## Searching crystals of space group P2_1/c for a wanted density

Using PBEsol in VASP 6.6.1, candidates among 11 crystals of space group P2_1/c are calculated one by one until one has a density within 0.100 g/cm³ of 6.665 g/cm³. Already available for every candidate is its mean atomic mass:

```
candidate  mean atomic mass (u)
SiP2O7                    20.20
RbInBr4                   86.65
MgVBiO5                   45.53
Na3BN2                    17.97
Ag3O4                     55.37
MnSe2O6                   34.32
MgNiTe4                   98.90
La2ZrPbO6                 67.22
MgPdTe4                  106.85
BeAgN                     43.63
ZrSe2                     83.06
```

For crystals of space group P2_1/c, earlier results suggest that a higher mean atomic mass mostly comes with a higher density. The candidates are picked with this in mind.

1. The first candidate is SiP2O7, with a density of 3.539 g/cm³.
2. That is too low, so a crystal with a higher mean atomic mass comes next: ZrSe2, with a mean atomic mass of 83.06 u. It gives 6.072 g/cm³.
3. From the last two results, a linear estimate points to a mean atomic mass of about 97.78 u. Of the remaining crystals, MgNiTe4, at 98.90 u, is nearest. It gives 6.637 g/cm³.

Match found. The search is complete after three runs.